Finding the biaxial strain in the (001) plane that gives Zn3Ga3Pt4 (P2/m) the wanted mean nearest-neighbour distance

The goal is a mean nearest-neighbour distance of 2.5487 Å for Zn3Ga3Pt4 (P2/m), within 0.0006 Å. We vary the biaxial strain in the (001) plane and calculate each setting with PBE in GPAW. The workflow accepts only 0, +0.8, +1.6 and +2.4 % as settings, so the answer has to come from this list.

Starting at 0 %, we obtain 2.5443 Å. So far the result is too low. We know that stretching a crystal usually moves its atoms apart, so the next run uses +0.8 % and gives 2.5491 Å. That is close enough to the target of 2.5487 Å, and the search ends. An interpolation between the runs gives about +0.733 % for exactly 2.5487 Å.